Finding the right biaxial strain in the (0001) plane for a chosen minimum direct gap in WMo3S8 (P-6m2)

We look for the biaxial strain in the (0001) plane that gives WMo3S8 (P-6m2) a minimum direct gap of 1.34 eV, within 0.02 eV. Each run is a WC calculation in GPAW. These calculations start from structures that were already relaxed with PBE+D3(BJ). Runs were possible at a fixed set of settings only. These were -1, 0, +1 and +2 %.

The first run is at 0 %. It gives 1.56 eV.

That is too high. One run does not show which way to go, so we try +1 %. It gives 1.45 eV.

A straight line through the last two runs hits the target at about +2.0 %. The nearest available setting is +2 %. It gives 1.35 eV.

That meets the target of 1.34 eV, so the search is over.